Task: find the biaxial strain in the (11-20) plane at which GaMo2C (P6_3/mmc) has a mean nearest-neighbour distance of 2.253 Å, within 0.003 Å. The runs use r2SCAN in VASP. We can run the calculation at -3.6, -2.4, -1.2 and 0 % only.

The calculation at 0 % comes first. It gives 2.275 Å. The current value is too high. Physics tells us that stretching a crystal usually moves its atoms apart. This points to -1.2 %, which gives 2.253 Å. That is close enough. The search took two runs.